# Finding the right biaxial strain in the (111) plane for a target density of TiN (rock salt)

At what biaxial strain in the (111) plane is the density of TiN (rock salt) equal to 5.33 g/cm³, within 0.01 g/cm³? We settle this with MEAM calculations in LAMMPS 22 Jul 2025. Calculations can be done at 0, +0.8, +1.6 and +2.4 % and at no other settings.

Starting at 0 %, we obtain 5.38 g/cm³. So far the result is too high. We know that stretching a crystal usually lowers its density. That points us to +1.6 %, and this run gives 5.27 g/cm³. A straight line through the last two runs reaches the target at about +0.73 %. The nearest available setting is +0.8 %, and it gives 5.33 g/cm³. That is within the tolerance, so the search ends here after three runs.